Finding a wanted mean nearest-neighbour distance among crystals of space group P3m1

The aim is to find, among 10 crystals of space group P3m1, one with a mean nearest-neighbour distance of 1.832 Å ± 0.020 Å. Candidates are calculated one by one with optB86b-vdW in VASP 6.6.1.

Known values of the mean atomic mass for all candidates:

```
candidate,mean atomic mass (u)
SiGe3,61.5
B3BiAs2,65.2
SiGe7,67.1
InCoAgPd,97.0
Ti3Al2W3C4,66.4
ReWTe2S2,114.9
Zr3Al2W3C4,77.3
Hf3Al2W3C4,99.1
Ga6SbAs3P2,68.9
B3As2N,32.7
```

Among crystals of space group P3m1, earlier results link a higher mean atomic mass to a larger mean nearest-neighbour distance in most cases. We use this to choose.

Ga6SbAs3P2 is calculated first. The mean nearest-neighbour distance is 2.442 Å. The result exceeds the target. We move to B3As2N, with a lower mean atomic mass of 32.7 u, and get 1.836 Å. That is within the tolerance, so this crystal is the one sought. The search took two runs.